The band gap of BP (wurtzite) is to be brought to 0.72 eV, with a tolerance of 0.01 eV, by varying the pressure. All values are obtained from PBEsol calculations in Quantum ESPRESSO. Calculations can be carried out at the following settings only: 0, 2, 4 and 8 GPa.

At 0 GPa, the calculation yields 0.83 eV.

The first run is made at an extreme setting and yields a value that is too high. The remaining settings all lie on one side of it, so 4 GPa is chosen next. The result is 0.72 eV.

The target of 0.72 eV is thus met within the tolerance, and the search is complete after two runs.